Al2SnO5 (P-1): the biaxial strain in the (001) plane required for a prescribed volume per atom

The aim was to find the biaxial strain in the (001) plane that brings the volume per atom of Al2SnO5 (P-1) to 11.07 Å³, within a tolerance of 0.02 Å³, on the basis of PBE calculations carried out in VASP. Runs can be carried out only at -1.6, -0.8, 0, +0.8 and +1.6 %, with no intermediate settings.

We began at +1.6 %, which yields 11.17 Å³.

With the current value too high, the choice of the next setting follows from the fact that stretching a crystal usually gives it more volume. Accordingly, +0.8 % is calculated next and yields 11.07 Å³. This value is within the tolerance, so the search ends after two runs.